## Screening crystals of space group Pm for a specified reflectance at 589 nm

One candidate at a time, the reflectance at 589 nm of 12 crystals of space group Pm is calculated with r2SCAN in VASP until one comes to 39.1 %, within 1.0 %.

Earlier calculations give the band gap of each candidate:

```
candidate     band gap (eV)
Al3Ga5C6               0.92
MgZnGa2In2O8           2.15
Al3GaC3                1.54
Si5SnN8                3.56
Si3Sn3P8               0.00
ZnGa2In2CdO8           1.41
In3SbAsP               0.00
AlGa4In3Sb8            0.00
Mg3ZnSe2S2             2.92
Si3Sn3N8               1.94
AlGa7C6                0.71
AlGa4In3N8             1.15
```

Earlier results for crystals of space group Pm show that those with a larger band gap mostly have a lower reflectance at 589 nm. This guides the choice.

First calculated: ZnGa2In2CdO8, at 13.4 %. Since the value is below the target, a candidate with a smaller band gap follows: In3SbAsP, at 0.00 eV. Result: 38.8 %. The target of 39.1 % is met by In3SbAsP, at 38.8 %, after two runs.